Aim: to find the biaxial strain in the (001) plane at which the strain normal to the plane of Mn4Te3Se (P4mm) reaches 0.8 %, within 0.1 %. Method: rev-vdW-DF2 calculations in VASP. The available settings are limited to -1, -0.5, +0.5 and +1 %, and each run uses one of these.

Run 1, at +1 %, gives -0.9 %. The current result is too low. It is known that a crystal that is stretched in a plane usually gets thinner across it, so the search moves to +0.5 %, where the value is -0.4 %.

On a linear estimate the target lies at about -0.70 %. Of the settings available, -0.5 % is nearest. It gives 0.5 %. A straight line through the last two runs reaches the target at about -0.83 %. The nearest available setting is -1 %, which gives 0.8 %. The result agrees with the target of 0.8 % to within the tolerance, so the search is complete after four runs.